Finding the shear strain between [11-20] and [1-100] that gives Nb2CO (P-6m2) a target mean nearest-neighbour distance

At which shear strain between [11-20] and [1-100] does the mean nearest-neighbour distance of Nb2CO (P-6m2) reach 2.2507 Å, within 0.0007 Å? Calculations with CHGNet 0.3.0 in the chgnet package answer this. The available settings are 0, +1.5, +3 and +4.5 %. Runs at other settings are not possible.

A first run at 0 % yields 2.2641 Å. The first run was made at an end of the range, and its value exceeds the target. This leaves settings on one side only, and +3 %, run next, gives 2.2547 Å. The linear estimate from the last two runs is about +4.3 %. The next run uses the nearest available setting, +4.5 %, and gives 2.2507 Å. Result at +4.5 %: 2.2507 Å. This meets the target, and the search ends after three runs.